## Search for the pressure that gives Ga2BAs3 (P3m1) a target density

At which pressure does Ga2BAs3 (P3m1) have a density of 5.262 g/cm³? A deviation of up to 0.004 g/cm³ is accepted. The search uses r2SCAN calculations run in GPAW. The set of accessible settings is limited to 0, 0.5, 1 and 1.5 GPa.

The search starts at 0 GPa. The result is 5.231 g/cm³. The last result was too low. It follows from physics that pressure raises the density. The search accordingly proceeds to 0.5 GPa. The run gives 5.261 g/cm³. The condition is fulfilled. No further runs are needed.